To find a crystal among 13 crystals that contain boron whose formation energy equals −1.0343 eV/atom within 0.1000 eV/atom, we calculated the formation energy candidate by candidate using PBE+D3(BJ) in GPAW 26.7.0.

The table below lists the volume per atom of each candidate, as known from earlier calculations.

| candidate | structure | volume per atom (Å³) |
|---|---|---|
| B2SbP | P3m1 | 14.461 |
| AlB3As4 | Imm2 | 19.285 |
| MgB2Br8 | P-3m1 | 30.286 |
| Al3B3Sb2PN3 | P-62m | 15.224 |
| BPO4 | I222 | 11.805 |
| AlB2As3 | P-3m1 | 16.108 |
| BAsO4 | I-4 | 11.556 |
| NaBF4 | Cmcm | 12.053 |
| InB2Sb3 | P-6m2 | 22.440 |
| ScB5N6 | R32 | 9.407 |
| AlBSbAs | Pmm2 | 20.492 |
| GaInBAs3 | P6_3mc | 18.567 |
| AlB7P8 | P-6m2 | 16.057 |

The choice of candidates was guided by earlier results for crystals that contain boron, in which a larger volume per atom mostly goes together with a higher formation energy. The first candidate, AlB7P8, gives a formation energy of 0.1458 eV/atom. As the value lies above the target, the search continued with ScB5N6, which has a smaller volume per atom of 9.407 Å³ and gives −0.9667 eV/atom. This candidate is accordingly the crystal in question, which brought the search to an end.